# Screening crystals that contain gallium by effective hole mass

One candidate at a time, calculations with r2SCAN+D3(BJ) in GPAW determine the effective hole mass until one of 12 crystals that contain gallium gives 0.15 mₑ within 0.01 mₑ. The crystal structures come from an earlier relaxation with a different method, PBE. Earlier calculations provide the minimum direct gap of every candidate. The table shows these values.

| candidate | structure | minimum direct gap (eV) |
|---|---|---|
| Ga6As5P | Cm | 0.887 |
| AlGa5As6 | C222 | 0.861 |
| Ga2AsP | P3m1 | 1.093 |
| GaAlAs2 | P3m1 | 1.263 |
| GaP | wurtzite | 1.690 |
| GaAlP2 | P3m1 | 2.077 |
| GaBiO3 | R-3c | 2.873 |
| GaBP2 | R3m | 1.437 |
| GaAlSb2 | P3m1 | 0.642 |
| Al4GaInSb6 | P3m1 | 0.493 |
| AlGaInAs3 | Cm | 0.733 |
| GaInP2 | P3m1 | 0.998 |

Among crystals that contain gallium, a larger minimum direct gap mostly goes with a larger effective hole mass, according to earlier results. The search uses this to choose candidates. The first result, for GaInP2, is 0.24 mₑ. Too high. A candidate with a smaller minimum direct gap follows, namely AlGaInAs3 at 0.733 eV, and yields 0.15 mₑ. This crystal is the one the search looks for, so the search stops here.